### Cd5Te4S (R3m): lattice parameter a against share of Te replaced by Se

We look for the share of Te replaced by Se at which Cd5Te4S (R3m) has a lattice parameter a of 7.75 Å. A deviation of up to 0.02 Å is accepted. Each run is a Stillinger-Weber calculation with LAMMPS. Runs are only possible at 0, 25, 62.5, 75 and 100 %.

Starting point: 100 %. This gives 7.35 Å. The opening run used one end of the settings. Its value is below what we want. Only the settings on one side can help now. With 62.5 %, the result is 7.52 Å.

A straight line through the last two runs reaches the target at about 12 %. The nearest available setting is 0 %, which gives 7.76 Å. That is within the tolerance of the target. The search ends here.

Here is the full list of runs. The order is the order in which they were made.

| share replaced (%) | a (Å) |
|---|---|
| 100 | 7.35 |
| 62.5 | 7.52 |
| 0 | 7.76 |